# Selecting from crystals of two elements by mean nearest-neighbour distance

Which of 9 crystals of two elements has a mean nearest-neighbour distance of 2.55 Å, within 0.02 Å? We calculate the mean nearest-neighbour distance one candidate at a time with PBE in CP2K. Each candidate comes with a known mean atomic mass, listed below.

| candidate | mean atomic mass (u) |
|---|---|
| AgIr (WC type) | 150 |
| Ge9Sn (R3m) | 77 |
| Hf3N2 (R3m) | 113 |
| LaF3 (Fm-3m) | 49 |
| SnP (rock salt) | 75 |
| Si3C2 (C2/m) | 22 |
| AlCo (P2_13) | 43 |
| ZrPb3 (I4/mmm) | 178 |
| AlAs (NiAs type) | 51 |

For crystals of two elements, earlier results link a higher mean atomic mass mostly to a larger mean nearest-neighbour distance. We pick candidates with this in mind.

First we compute AlCo and find a mean nearest-neighbour distance of 2.37 Å.

Too low, so we turn to a higher mean atomic mass and pick SnP (75 u). The result is 2.81 Å.

A linear estimate from the last two results suggests a mean atomic mass of roughly 56 u. The closest remaining candidate is AlAs (51 u), which yields 2.65 Å.

A straight line through the last two results places the target at a mean atomic mass of about 36 u. Among the remaining candidates, LaF3 comes nearest, with 49 u, and gives 2.55 Å.

The result satisfies the target 2.55 Å, so the search ends here. It takes four runs.